Here we search 10 crystals that contain zinc for a band gap of 2.985 eV within 0.100 eV. We run HSE06 calculations in the unnamed plane-wave code, one candidate after the other. Keep in mind that the structures were not relaxed with the same method: the relaxation was done with PBEsol. For every candidate we already know the mean atomic mass, as the following table shows.

```
candidate	structure	mean atomic mass (u)
ZnCdO2	R3m	52.4
MnZnNiRh	Pmmm	70.5
Zn3Hg3Te4Se2	P3m1	122.2
MnZnO3	R32	33.7
RbZnF3	cubic perovskite	41.6
ZnFe2Co4Si	P4/mmm	55.1
ZnTe	zinc blende	96.5
Zn7CdO8	Amm2	43.6
ZnCd3HgTe5	Cm	124.1
ZnCu2GeSe4	I-42m	72.6
```

Among crystals that contain zinc, a higher mean atomic mass has mostly gone with a smaller band gap in earlier results. This tells us where to look first.

For Zn7CdO8, our first candidate, the calculation gives 2.109 eV.

Since we are below the target, we move to a lower mean atomic mass. The candidate is MnZnO3 (33.7 u), and it gives 3.034 eV.

That is within the tolerance, so this crystal is the one we wanted.